Problem: which of 13 zinc-doped crystals has a substitution energy of 5.8 eV, within 0.2 eV? The substitution energy is calculated for one candidate at a time with MACE-MPA-0 in MACE 0.3.16.

Before starting, we collect the change in volume per atom of each candidate from earlier calculations in a table.

```
candidate  crystal structure                      defect  change in volume (%)
PdIrGe                P4/nmm  Zn-doped, cell of 24 atoms                   0.3
Fe4Ni3Pt                Cmmm  Zn-doped, cell of 32 atoms                  −0.9
BaIn9Ir2              P6/mmm  Zn-doped, cell of 24 atoms                  −1.0
GaInSbAs                Pmm2  Zn-doped, cell of 32 atoms                  −0.4
YAlO3                   R-3c  Zn-doped, cell of 40 atoms                   2.7
GaAgSe2                I-42d  Zn-doped, cell of 32 atoms                  −0.9
Al2PN                   P3m1  Zn-doped, cell of 36 atoms                  −0.1
Al2InP3                 P3m1  Zn-doped, cell of 24 atoms                   0.1
Ni3Pb2S2                R-3m  Zn-doped, cell of 28 atoms                   1.6
CdAs2                 I4_122  Zn-doped, cell of 24 atoms                  −1.6
Ti6AlInC2             P4/mmm  Zn-doped, cell of 40 atoms                  −0.3
ZrAl3                 I4/mmm  Zn-doped, cell of 32 atoms                   0.0
ScAlIn2O6                 R3  Zn-doped, cell of 40 atoms                   2.1
```

Among zinc-doped crystals, earlier results show that the substitution energy is mostly higher where the change in volume per atom is larger. This rule guides the search. Starting with Zn-doped ZrAl3, the calculation gives a substitution energy of 0.2 eV. To bring the value up, the next candidate has a larger change in volume per atom: Zn-doped YAlO3 (2.7 %). It returns 5.7 eV. That result matches the target of 5.8 eV, and the search stops after two runs.